Calculations with the unnamed code at the r2SCAN+D3(BJ) level are used to find the strain along a shortest lattice vector under uniaxial stress at which SnS2 (single layer) has an electron affinity of 5.22 eV ± 0.02 eV. The data set contains runs at 0, +1, +2 and +4 % and at no other settings.

A first calculation at 0 % gives 5.14 eV.

Result of the first run, at an extreme setting: too low. Settings on one side are therefore excluded, and +1 % is run next. It gives 5.22 eV.

This is within the tolerance, and the search ends.